Finding the thickness of a film with (11-20) faces that gives CdTe (wurtzite) a target band gap

At which thickness of a film with (11-20) faces does the band gap of CdTe (wurtzite) reach 1.493 eV, within 0.020 eV? We answer this with RPBE+D3 calculations in VASP 6.6.1. Keep in mind that the structures were not relaxed with the same method: the relaxation was done with PBE. We can only run the calculation at the following settings: 7, 9.3, 11.7 and 14 Å.

The starting run at 9.3 Å comes out at 1.665 eV. The value is above the target, but one run does not show the direction. So we try 14 Å, which gives 1.391 eV. Between 9.3 Å and 14 Å the result crosses the target, so we go to 11.7 Å and obtain 1.506 eV. That is within the tolerance, and the search ends here.